## Selecting from crystals that contain phosphorus on the basis of density

The aim is to identify, from 11 crystals that contain phosphorus, a crystal whose density equals 5.0 g/cm³ with a tolerance of 0.1 g/cm³. Candidates are calculated one after another with LDA in CP2K. The mean atomic mass, already known for every candidate, is listed below.

| candidate | structure | mean atomic mass (u) |
|---|---|---|
| NiPS3 | C2/m | 37.2 |
| Co2Sb2PS | Pm | 70.7 |
| GaAlP2 | P-4m2 | 39.7 |
| AlGaIn2As3P | Cm | 72.8 |
| Ga2In4As5P | P3m1 | 83.7 |
| Ti3P2N2 | P2_1/m | 33.4 |
| AlIn2P3 | Cc | 58.3 |
| Al2SbP | P3m1 | 51.7 |
| CuPN2 | I-42d | 30.6 |
| Al5GaP6 | Pmm2 | 32.5 |
| MnPTe3 | C2/m | 93.7 |

Earlier results for crystals that contain phosphorus indicate that those with a higher mean atomic mass mostly also have a higher density, and this trend guides the choice of candidates.

The search starts with Al2SbP, yielding 3.6 g/cm³.

The result is below the target, so AlGaIn2As3P, with a higher mean atomic mass of 72.8 u, is calculated next and gives 5.0 g/cm³.

The result agrees with 5.0 g/cm³ within the tolerance, so this crystal is the one sought.